The target is a lattice parameter a of 5.0605 Å for ZrO2 (fluorite), with a tolerance of 0.0030 Å. We vary the pressure and calculate each setting with rigid-ion Morse in LAMMPS 22 Jul 2025. For this question the available settings are 0, 2.5, 5, 7.5 and 10 GPa. Intermediate values cannot be run.

The search begins at 0 GPa, with a result of 5.0929 Å. The result so far is too high, and pressure usually shortens the lattice parameters. On that basis the search continues with 2.5 GPa, which returns 5.0792 Å.

The last two points, joined by a straight line, suggest about 5.9 GPa. We take the nearest available setting, 5 GPa, which gives 5.0661 Å. The result moved toward the target without reaching it. Going further, to 7.5 GPa, gives 5.0535 Å. Between the neighbouring settings 5 GPa and 7.5 GPa the result crosses the target of 5.0605 Å, but neither run is within the tolerance. We therefore report the closer one, 5 GPa, with 5.0661 Å. A straight line through the two results suggests the target lies at about 6.1 GPa.